Which of 13 crystals of space group P-3m1 has a Debye temperature of 201.78 K, within 20.00 K? To answer this, the Debye temperature of one candidate after another is calculated with PBEsol in the unnamed code. The mean nearest-neighbour distance of each candidate is already known from earlier calculations and is listed in the table below.

| candidate | mean nearest-neighbour distance (Å) |
|---|---|
| CuAuSn2 | 2.669 |
| Hf2CN4 | 1.714 |
| Ru3Si2 | 2.418 |
| Hf2TiCN2 | 2.211 |
| Ta2VC3 | 2.157 |
| Cd3SeS2 | 2.725 |
| Ba3Zr2TiO9 | 2.196 |
| Zr2HfN3 | 2.254 |
| Al2CuRu3 | 2.542 |
| Ba2Ag2BiAs | 3.000 |
| Ga2Ni9Ge | 2.489 |
| Pd3Si2 | 2.470 |
| GaNi9Ge2 | 2.487 |

Earlier results for crystals of space group P-3m1 show that those with a larger mean nearest-neighbour distance mostly have a lower Debye temperature. This trend guides the choice of the next candidate. The search starts with Hf2CN4. Its calculated Debye temperature is 291.08 K. The value is above the target. The next candidate therefore has a larger mean nearest-neighbour distance: Ta2VC3, at 2.157 Å, gives 644.91 K. Against the rule of thumb, Ta2VC3 gave a value further from the target. The mean nearest-neighbour distance alone does not decide the outcome, and the search goes on. As the result exceeds the target, we turn to a crystal with a larger mean nearest-neighbour distance, namely Ba2Ag2BiAs (3.000 Å), which yields 203.90 K. That value is close enough to the target of 201.78 K, so this crystal is the one sought.